Ga6SbAs3P2 (Cm): adjusting share of Ga replaced by Al to obtain a required effective hole mass

The aim is to find the share of Ga replaced by Al at which Ga6SbAs3P2 (Cm) attains an effective hole mass of 0.236 mₑ (tolerance 0.007 mₑ). Calculations with SCAN in VASP are used to answer this. Prior to these calculations, all structures were relaxed using r2SCAN. The runs were restricted to 33.3, 50, 83.3 and 100 %, and no other settings can be evaluated.

Starting at 83.3 %, the value obtained is 0.300 mₑ. A second run is needed to find the direction, the first value being too high. It is made at 100 % and gives 0.343 mₑ. The straight line through the previous two results meets the target at about 58 %. Taking the nearest available setting, 50 %, the value obtained is 0.232 mₑ. This meets the target within the tolerance. The search concludes after three runs.